# Looking through crystals that contain aluminium for a suitable band gap

Using GPAW with PBE, the band gap is calculated for one candidate at a time, to find which of 11 crystals that contain aluminium has a value of 4.528 eV, within 0.100 eV. Before these calculations, the crystal structures were relaxed with PBEsol, which is another method.

The mean atomic mass of each candidate is already known and is listed in the table below.

```
candidate      structure  mean atomic mass (u)
Hf3Ta2Al3       P6_3/mcm                 122.3
AlAgO2              R-3m                  41.7
AlInCu2O4           P2/m                  41.6
BaAl2SnO6         P4/mmm                  40.6
GaAlAs2               Cm                  61.6
Mg2Al3GaO8          R-3m                  23.4
Al2Ga2SiO8          C2/m                  26.9
Al2Ga3InN6          P3m1                  38.5
ScAlBi2O6         P4/mmm                  58.6
AlMoN2            P4/mmm                  37.7
Al6Co2NiCuAg2       Pmm2                  51.5
```

Among crystals that contain aluminium, the band gap has mostly been found to decrease as the mean atomic mass becomes higher in earlier results, so this helped decide which candidate to try next.

For the first candidate, BaAl2SnO6, the calculated band gap is 0.000 eV.

Since the result is below the target, a crystal with a lower mean atomic mass is chosen next. This is Mg2Al3GaO8, whose mean atomic mass is 23.4 u, and it gives 4.597 eV.

This is within the tolerance of the target, so this crystal is the one that was looked for.